## Target formation energy among crystals that contain chromium

Goal: a formation energy of -2.3360 eV/atom, within 0.0700 eV/atom, among 15 crystals that contain chromium. One candidate per run, calculated with PBEsol in VASP. The mean atomic mass is available for all candidates beforehand:

| candidate | structure | mean atomic mass (u) |
|---|---|---|
| Zn2CrAu | P4/mmm | 94.9 |
| ZrHfCr2N4 | Pmm2 | 53.7 |
| VCr2N3 | P-6m2 | 32.8 |
| CrReO6 | P4mm | 41.8 |
| Cr4BC | I422 | 38.5 |
| CrSn2 | P6_222 | 96.5 |
| CrNiTeS | P3m1 | 67.6 |
| HfNbCrN3 | P3m1 | 60.9 |
| NaCr2AgF8 | Immm | 32.2 |
| TiCrNi2Sb2 | R3m | 76.8 |
| CrPbO4 | Cmmm | 53.9 |
| CrRu3Si4 | R3 | 58.4 |
| Cr4AlGaB4 | Cmmm | 34.8 |
| CrFeCo6Si8 | R3 | 42.9 |
| CrSeO4 | C2/c | 32.5 |

In earlier results on crystals that contain chromium, mean atomic masses and formation energies mostly rise together, a higher mean atomic mass going with a higher formation energy. The search relies on this.

First, CrSn2 is calculated. Its formation energy is 0.3372 eV/atom. To lower the result, NaCr2AgF8 is tried, with a lower mean atomic mass of 32.2 u. It gives -2.3314 eV/atom. With this crystal the target -2.3360 eV/atom is met, and the search ends after two runs.